Among 11 crystals that contain boron, one with a formation energy of -0.821 eV/atom is sought. The tolerance is 0.040 eV/atom. Candidates are calculated one after the other with r2SCAN+D3(BJ) in VASP. Earlier calculations give the mean nearest-neighbour distance of each candidate. The table lists them.

<table>
<tr><th>candidate</th><th>structure</th><th>mean nearest-neighbour distance (Å)</th></tr>
<tr><td>B2PN</td><td>Pmc2_1</td><td>1.6926</td></tr>
<tr><td>Al3B5N8</td><td>P3m1</td><td>1.6249</td></tr>
<tr><td>AlGa2BP4</td><td>Pmm2</td><td>2.0968</td></tr>
<tr><td>B2AsN</td><td>Cmm2</td><td>1.5821</td></tr>
<tr><td>B6AsN5</td><td>P-6m2</td><td>1.5623</td></tr>
<tr><td>InB5N6</td><td>P-62m</td><td>1.5138</td></tr>
<tr><td>GaB3N4</td><td>Imm2</td><td>1.5010</td></tr>
<tr><td>ScB5N6</td><td>P3m1</td><td>1.5484</td></tr>
<tr><td>B5SbN6</td><td>P-6m2</td><td>1.6463</td></tr>
<tr><td>AlB3PN3</td><td>Pmm2</td><td>1.5418</td></tr>
<tr><td>AlB3N4</td><td>C2/m</td><td>1.4925</td></tr>
</table>

Earlier results cover crystals that contain boron. In them, a higher formation energy usually accompanies a larger mean nearest-neighbour distance. That trend guides which candidate comes next.

The first candidate is Al3B5N8. Its formation energy comes out at -0.678 eV/atom. This lies above the target. The search moves to a smaller mean nearest-neighbour distance. The candidate is B6AsN5 (1.5623 Å), and it gives -0.231 eV/atom. The value for B6AsN5 lies further off than before. Other things besides the mean nearest-neighbour distance matter. The search proceeds. Since the value is too high, a candidate with a smaller mean nearest-neighbour distance follows, namely AlB3N4 with 1.4925 Å. The calculation gives -1.064 eV/atom. A linear estimate from the last two results points to a mean nearest-neighbour distance near 1.5129 Å. The closest candidate left is InB5N6, with 1.5138 Å. Its result is -0.844 eV/atom. That is the crystal looked for. No further candidates are needed.